Among 12 crystals of three elements, which has a band gap of 3.411 eV? We accept a deviation of 0.200 eV. The band gap comes from TASK calculations in VASP, one candidate at a time. The geometries come from an earlier relaxation with HSE06.

The mean atomic mass of every candidate is known in advance. It is listed below.

\begin{tabular}{lrr}
\hline
candidate & structure & mean atomic mass (u) \\
\hline
SrMg2As2 & P-3m1 & 57.2 \\
Sr3Al2O6 & I4/mmm & 37.5 \\
SrSnO3 & Imma & 50.9 \\
MgGeSe3 & R-3 & 66.8 \\
ZrSnO4 & I4\_1md & 45.7 \\
Cd2SnO4 & Pbam & 58.2 \\
GaHO2 & Pnma & 25.7 \\
ScAgO2 & R-3m & 46.2 \\
MgGeO3 & R-3 & 29.0 \\
CdHgS2 & Pna2\_1 & 94.3 \\
MgZnSe2 & R3m & 61.9 \\
Si2N2O & Cmc2\_1 & 20.0 \\
\hline
\end{tabular}

Earlier results for crystals of three elements link the two properties: a higher mean atomic mass usually means a smaller band gap. We use this to choose.

We start with MgGeSe3, which gives 0.916 eV.

Since the value is too low, the next candidate has a lower mean atomic mass. That is Sr3Al2O6, with 37.5 u. Its result is 3.801 eV.

With a straight line through the last two results, we expect the target near a mean atomic mass of 41.5 u. We take ZrSnO4 (45.7 u) and get 4.044 eV.

The rule of thumb failed for ZrSnO4. Its result is further from the target, so mean atomic mass is not the whole story. The search continues. Since the value is too high, the next candidate has a higher mean atomic mass. That is SrSnO3, with 50.9 u. Its result is 3.317 eV.

That matches the target of 3.411 eV. The search ends here.